# Selection of a crystal with a chosen maximum zone-centre phonon frequency without LO shift from crystals that contain oxygen

The goal is a crystal with a maximum zone-centre phonon frequency without LO shift of 808 cm⁻¹, within 20 cm⁻¹, from among 14 crystals that contain oxygen. Each candidate is computed separately using LDA in CP2K.

Earlier calculations provide the following mean nearest-neighbour distance for the candidates.

```
candidate          mean nearest-neighbour distance (Å)
ZrO2 (fluorite)                                   2.18
ZrTiPb2O6 (Pmm2)                                  2.01
TiO2 (I4_1/amd)                                   1.91
CuBiO2 (Pma2)                                     1.97
CuO (rock salt)                                   2.07
HgO2 (Pa-3)                                       1.75
KScO2 (R-3m)                                      2.25
CdO (zinc blende)                                 2.18
AlGaCu2O4 (P-3m1)                                 1.86
KTl2AsO4 (I-42m)                                  2.06
Y2O3 (R-3c)                                       2.20
GeSnO2 (P4/nmm)                                   2.13
SnO2 (rutile)                                     2.04
CdO (wurtzite)                                    2.17
```

Previous results for crystals that contain oxygen relate the two properties. Those with a larger mean nearest-neighbour distance mostly have a lower maximum zone-centre phonon frequency without LO shift, and this directs the choice.

The search starts with GeSnO2, which gives 550 cm⁻¹.

The result falls short of the target. The next candidate should have a smaller mean nearest-neighbour distance, and TiO2, at 1.91 Å, is chosen. It yields 650 cm⁻¹.

The value lies below the target. Next comes HgO2, which has a smaller mean nearest-neighbour distance, namely 1.75 Å, and gives 796 cm⁻¹.

This is the crystal sought. The search ends after three runs.